## Finding the pressure that gives MoSeS (P-6m2) a chosen lattice parameter a

PBE+D3(BJ) calculations in GPAW are used to find the pressure at which the lattice parameter a of MoSeS (P-6m2) equals 3.1986 Å to within 0.0010 Å. Runs are available at 0, 1, 2 and 3 GPa and at no other settings.

Starting at 0 GPa, we get a result of 3.2092 Å.
The value obtained so far is too high. Since pressure usually shortens the lattice parameters, the next run uses 2 GPa, which gives 3.1894 Å.
Fitting a straight line through the last two runs, we expect the target near 1.1 GPa. The closest setting available is 1 GPa, and there the result is 3.1991 Å.
This is within the tolerance, so the search is complete.